Using r2SCAN+rVV10 in VASP, we calculate the mean nearest-neighbour distance of 10 crystals of space group P-6m2 that contain nitrogen one by one until we find a mean nearest-neighbour distance of 1.750 Å within 0.020 Å. The mean atomic mass is already known for every candidate and is listed below.

```
candidate	mean atomic mass (u)
B2AsN	28
In2BrN	81
B2PN	17
ZrHfN2	74
GaN	42
ZrVN2	43
B2SbN	39
ScV2BrN2	42
AlBPN	21
InN	64
```

Earlier results for crystals of space group P-6m2 that contain nitrogen show that those with a higher mean atomic mass mostly have a larger mean nearest-neighbour distance. We use this to decide which candidate to try next.

Starting with ZrHfN2, we find a mean nearest-neighbour distance of 2.266 Å.

That is too high, so the next candidate has a lower mean atomic mass: B2AsN, with 28 u. It gives 1.755 Å.

The search ends here, since this is the crystal we wanted.